Question: at which strain along [0001] under uniaxial stress does the basal-plane product of resistivity and mean free path of CuPt (R-3m) reach 6.767 ×10⁻¹⁶ Ω m², within 0.010 ×10⁻¹⁶ Ω m²? I answer it with PBEsol calculations in the unnamed code. My calculations are restricted to 0, +1.5, +3 and +4.5 %, so the answer has to come from those runs.

At +1.5 % the first run gives 6.684 ×10⁻¹⁶ Ω m². This falls short of the target. I do not yet know the direction, so the second run is at +4.5 %. Result: 6.913 ×10⁻¹⁶ Ω m². A straight line through the last two runs reaches the target at about +2.6 %. The nearest available setting is +3 %, which gives 6.774 ×10⁻¹⁶ Ω m². The result matches the target of 6.767 ×10⁻¹⁶ Ω m² closely enough, so I end the search.

I list the runs above again in the table, in the order in which they were made.

| strain (%) | basal-plane product of resistivity and mean free path (×10⁻¹⁶ Ω m²) |
|---|---|
| 1.5 | 6.684 |
| 4.5 | 6.913 |
| 3 | 6.774 |